This search looks for the biaxial strain in the (001) plane that gives GeS2 (I-42d) a density of 3.069 g/cm³, within 0.007 g/cm³. All runs use HISS in the unnamed code. Only a fixed set of settings is available for runs, namely -1.5, 0, +1.5 and +3 %.

The first run, at 0 %, gives 3.160 g/cm³. Given that stretching a crystal usually lowers its density, and with the last value too high, the search moves on to +1.5 %. That run gives 3.114 g/cm³. Drawing a straight line through the last two results puts the target near +3.0 %. We run the closest setting, +3 %, and get 3.070 g/cm³. This is close enough to the target of 3.069 g/cm³, which ends the search after three runs.